# Matching a target work function within films with (110) faces

The aim is to identify, among 17 films with (110) faces, a crystal with a work function of 2.658 eV within 0.070 eV, calculating the work function of one candidate after another with PBEsol in SIESTA. For each candidate the mean nearest-neighbour distance is already known from earlier calculations, and these values are collected in the following table.

| candidate | crystal structure | film | mean nearest-neighbour distance (Å) |
|---|---|---|---|
| ScInCu2(110) | Heusler | 8.9 Å | 2.7012 |
| AgRu3(110) | P4/mmm | 7.6 Å | 2.5902 |
| LiAg2Sn(110) | Heusler | 6.9 Å | 2.7620 |
| Li2InNi(110) | F-43m | 6.5 Å | 2.5614 |
| Mn2CdO3(110) | – | 9 Å, Cd at the surface | 2.0862 |
| Al5CoNi4(110) | P4/mmm | 6.0 Å | 2.4324 |
| LiCuPd2(110) | Heusler | 6.4 Å | 2.5016 |
| ScAg(110) | CsCl type | 7.2 Å | 2.8554 |
| MgPd(110) | CsCl type | 4.5 Å | 2.6843 |
| LuAu(110) | CsCl type | 7.4 Å | 2.9304 |
| LaMg3(110) | Fm-3m | 10.5 Å | 3.1969 |
| TiZn(110) | CsCl type | 6.6 Å | 2.6598 |
| LiLu2Pt(110) | Heusler | 9.6 Å | 2.8698 |
| Al2NiRh(110) | P4/mmm | 6.3 Å | 2.4822 |
| AlCoCu(110) | half-Heusler | 7.7 Å | 2.3551 |
| LiMg(110) | CsCl type | 4.8 Å | 3.0352 |
| RuO2(110) | I4_1/amd | 4.0 Å | 1.9000 |

Among films with (110) faces, a larger mean nearest-neighbour distance has generally gone together with a smaller work function in earlier results, which helps to decide which candidate to try.

The crystal LiCuPd2(110) comes first, and its work function turns out to be 4.471 eV. As the result is too high, the search moves to a larger mean nearest-neighbour distance and takes LiMg(110) (3.0352 Å), which comes out at 2.701 eV. This result lies within the tolerance, and the crystal is the one sought.